Candidates: 13 crystals that contain sodium. Target band gap: 4.754 eV, within 0.100 eV. Method: PBEsol in VASP 6.6.1, one candidate at a time.

Earlier calculations supply the formation energy for each candidate. The table below gives them.

| candidate | formation energy (eV/atom) |
|---|---|
| Na2PtGeO4 (P-3m1) | −0.87 |
| Na3LiTe2 (Pn-3m) | −0.89 |
| NaHgAs3O6 (R3) | −1.13 |
| NaCu4Se3 (P4/mmm) | −0.30 |
| KNaSb2O6 (R3) | −1.71 |
| NaZnSb (P4/nmm) | −0.28 |
| Na2HgSe2 (I4/mmm) | −0.69 |
| RbNaS (P4/nmm) | −1.08 |
| Na6PN (P-6m2) | 0.02 |
| NaCu3O2 (R-3m) | −0.64 |
| K2Na3Cl5 (I4/mmm) | −1.87 |
| NaAgBrCl (P3m1) | −0.99 |
| NaSn3 (Cu3Au type) | −0.15 |

The choice is guided by earlier results for crystals that contain sodium. There, a higher formation energy usually means a smaller band gap.

The opening candidate, NaSn3, yields 0.000 eV. The result is too low. Next is K2Na3Cl5, with a lower formation energy (−1.87 eV/atom). It gives 4.811 eV. The result matches 4.754 eV. This crystal is the answer.